At what biaxial strain in the (0001) plane would the strain normal to the plane of YB2 (P6/mmm) reach 0.685 %, within 0.070 %? Calculations with PET-MAD-S 1.6 in UPET were used to find out. Only a fixed set of settings was available for the simulations: -2, -1, +1 and +2 %.

At +2 %, the starting point, the result was −0.659 %. With the current value too low, the search drew on a basic fact: a crystal that is stretched in a plane usually gets thinner across it. Following it, the next run was made at −1 % and gave 0.353 %.

A linear estimate from the last two runs put the target near −2.0 %, so the run was made at −2 %, the closest setting available. It gave 0.704 %. That settled it. The result lay within the tolerance, and three runs had been enough.